A search of films that contain tin by surface energy

Among 17 films that contain tin, I searched for one with a surface energy of 0.803 J/m², within 0.040 J/m². The calculations used PBE in VASP 6.6.1, one candidate per run.

The mean nearest-neighbour distance of every candidate is already known from earlier calculations. I have listed them below.

```
candidate        crystal structure    film  mean nearest-neighbour distance (Å)
ZnPtSn2(10-10)               P-3m1  11.4 Å                                2.668
HfNiSn(110)           half-Heusler   4.3 Å                                2.495
HfSnS4(110)                 I4_1/a   6.6 Å                                2.454
BaSn(001)                     Cmcm   9.4 Å                                3.312
SnPbSe2(100)                P4/nmm   4.3 Å                                2.818
CuAuSn2(001)                  Pnnm   6.5 Å                                2.711
ZnAg2SnO4(010)                C2/m   4.8 Å                                2.009
Sr2ZrSnO6(100)                I4/m   8.7 Å                                2.132
InNiAuSn(11-20)               P3m1   4.2 Å                                2.585
AuSn4(001)                    Ccce   6.7 Å                                2.737
CdSnSbP(11-20)                 R3m   8.7 Å                                2.592
IrSnO4(100)                   Cmmm   6.6 Å                                1.979
CuAg2Sn(100)                  Pmmn   7.1 Å                                2.862
TiSnO4(110)                 I4_1md   7.1 Å                                1.923
CoNiCuSn(010)               P2_1/m   4.3 Å                                2.483
AgSnSe2(11-20)                R-3m   4.1 Å                                2.632
GeSn2Te2Se(010)             P2_1/m   8.7 Å                                2.808
```

Among films that contain tin, a larger mean nearest-neighbour distance mostly goes with a lower surface energy. That is what earlier results show. It guided my choice here. AuSn4(001) came first. Its surface energy is 0.420 J/m². That is too low. So the next candidate has a smaller mean nearest-neighbour distance: CoNiCuSn(010), at 2.483 Å. It gives 1.097 J/m². Joining the last two results with a straight line, the target falls at a mean nearest-neighbour distance of about 2.593 Å. Of the remaining crystals, CdSnSbP(11-20) is closest, at 2.592 Å. It gives 0.433 J/m². From the last two runs, a linear estimate gives a mean nearest-neighbour distance of roughly 2.531 Å. HfNiSn(110) has 2.495 Å, the nearest of those left. The result is 1.674 J/m². A straight line through the last two points suggests a mean nearest-neighbour distance of about 2.563 Å. So I took InNiAuSn(11-20), at 2.585 Å, the closest remaining match. That gives 0.790 J/m². This is the one. The search among the crystals stops here.